Using VASP at the HSE06 level, we search for the biaxial strain in the (001) plane at which ZrHfO4 (Cmmm) attains a band gap of 5.177 eV, to within 0.006 eV. Structural relaxation was carried out beforehand at the PBE level. No settings other than 0, +0.5, +1 and +1.5 % were included in the calculations.

The search begins at 0 %, where the value is 5.219 eV. The starting setting lay at the end of the available range and produced a value that was too high. Only settings on one side are thus admissible, and +1 %, tested next, gives 5.135 eV. From a linear estimate through the last two points, the target should lie at roughly +0.50 %. At +0.5 %, the closest available setting, we obtain 5.177 eV. This value meets the target within the tolerance, and no further calculations are required.